Search for the pressure that brings the elastic constant C11 of Cu (fcc) to 223 GPa, within 2 GPa, using PET-OMAD-S calculations in UPET. Only 0, 1.5, 3 and 6 GPa can be run, and nothing else is available.

At 0 GPa the result is 185 GPa. A value below the target at the end of the range leaves only one direction open. The run with 3 GPa comes next and gives 202 GPa. A straight line through the last two runs reaches the target at about 6.7 GPa. Nearest available setting is 6 GPa, which gives 222 GPa. This is close enough to 223 GPa, so the search ends here, after three runs.